Using rigid-ion Morse in LAMMPS 22 Jul 2025, we determine at which biaxial strain in the (001) plane the strain normal to the plane of SrO (rock salt) comes to −0.26 %, within 0.05 %. Keep in mind that runs exist only for -1.6, -0.8, +0.8 and +1.6 %, so the answer must be one of these settings.

The first run, at −0.8 %, gives 0.27 %. Because a crystal that is stretched in a plane usually gets thinner across it, a result that is too high tells us which side to search on. The next run uses +0.8 % and gives −0.26 %. This is close enough to −0.26 % to stop, after two runs in total.